Finding the biaxial strain in the (0001) plane that gives TaSiC2 (P3m1) a chosen density

For TaSiC2 (P3m1), the goal is a density of 7.861 g/cm³, with a tolerance of 0.030 g/cm³. The setting to vary is the biaxial strain in the (0001) plane, and each run is a PBEsol calculation in VASP 6.6.1. The available runs cover -2.4, -1.2, 0, +1.2 and +2.4 % and nothing in between.

A first run at 0 % returns 7.978 g/cm³. It is known that stretching a crystal usually lowers its density. With the current value too high, the search moves to +1.2 % and obtains 7.841 g/cm³. The value meets the target of 7.861 g/cm³ within the tolerance. The search is complete after two runs.